Calculations with PBE0, run in PySCF, are used here to find which of 10 crystals that contain barium has a band gap of 3.96 eV, within a tolerance of 0.10 eV, testing one candidate at a time. These calculations start from structures that had already been relaxed, using r2SCAN rather than the method applied here. To guide the choice, the table below gives the mean atomic mass of each candidate, which is known in advance.

```
candidate,structure,mean atomic mass (u)
Ba3AsN,Pm-3m,100.2
BaAg2GeSe2S2,Fmm2,81.0
BaAg2GeS4,I-42m,69.2
BaAs,P-6m2,106.1
BaS,rock salt,84.7
BaSb,P-6m2,129.5
BaTiO3,P4mm,46.6
BaP,P-6m2,84.2
BaCu2S2,I4/mmm,65.7
BaTiO3,cubic perovskite,46.6
```

In earlier results for crystals that contain barium, the mean atomic mass and the band gap have mostly moved in opposite directions, so that a higher mean atomic mass meant a smaller band gap. The search follows this trend.

1. We start with Ba3AsN. Its band gap is 0.86 eV.
2. The last result lies below the target, which calls for a lower mean atomic mass. The candidate BaTiO3 (P4mm), at 46.6 u, yields 3.94 eV.

The value now falls within the accepted range around the target, so this is the crystal the search was after.